The question addressed here is what share of Ga replaced by In gives Sc3Al3Ga5BN12 (P31m) a Debye temperature of 576.59 K, allowing a deviation of 4.00 K. It is answered by calculations with PET-OMat-S in UPET. The setting may take the values 40, 60, 80 and 100 % and no others.

At 60 %, the initial calculation yields 545.57 K. The result lies too low, and one run alone does not indicate the direction of change. A second calculation at 40 % yields 576.64 K. The result is within the tolerance, so no further runs are needed. The search required two runs in total.